# Finding a target formation energy among crystals that contain niobium

The question here was which of the 13 crystals that contain niobium reaches a formation energy of -1.635 eV/atom to within 0.060 eV/atom. I used LDA in SIESTA 5.4.2 and calculated the candidates one after the other.

Earlier calculations give the volume per atom for every candidate. I list them below.

| candidate | structure | volume per atom (Å³) |
|---|---|---|
| NbW3 | Cu3Au type | 16.174 |
| Nb4TeSe4S3 | Cm | 21.006 |
| Nb2O5 | Cmmm | 13.546 |
| NbMo2Ge6 | C222 | 15.044 |
| TiNb4CN4 | C2/m | 10.278 |
| Ta2Nb3C2N3 | Amm2 | 10.741 |
| Ti2NbMoS8 | P-6m2 | 17.566 |
| NbBi2SbBr2 | P-6m2 | 25.248 |
| NbSbP2Cl2 | P-6m2 | 19.422 |
| Ta2Nb2VMoN6 | P-6 | 10.646 |
| Nb6AlBi | Pm-3 | 17.686 |
| ZrNbC | R3m | 14.944 |
| NbAlWC | P-3m1 | 13.475 |

For crystals that contain niobium, earlier results suggest that the formation energy is mostly higher when the volume per atom is larger. I used this rule to pick candidates. I started with Nb4TeSe4S3, which gave -0.988 eV/atom. The value was too high. I therefore picked Nb6AlBi, with a smaller volume per atom of 17.686 Å³, and got -0.064 eV/atom. The result of Nb6AlBi went against the trend I had assumed, which means the volume per atom does not explain everything. I continued with the remaining candidates. To bring the result down, I went to TiNb4CN4, which has a smaller volume per atom (10.278 Å³). Its result was -1.625 eV/atom. This crystal matches the target of -1.635 eV/atom within the tolerance, which ended my search.